The question is at which biaxial strain in the (0001) plane the in-plane stress of WSeS (P-3m1) reaches 3.909 GPa, within 0.500 GPa. I answered it with PBE+D3(BJ) calculations in GPAW 26.7.0. Runs are restricted to the following settings: -2, -1, +1 and +2 %.

The first run, at -2 %, gives -5.782 GPa.
So far the value is too low. The next setting follows from the fact that more stretching needs more tensile stress, which points to +1 %. Its result is 2.571 GPa.
The last step helped but did not go far enough. At +2 %, further in the same direction, the result is 4.956 GPa.
The search ends without a match. The results for +1 % and +2 %, which are adjacent settings, bracket 3.909 GPa, yet both miss the tolerance. Best is +2 % with 4.956 GPa, and interpolating linearly gives about +1.6 %.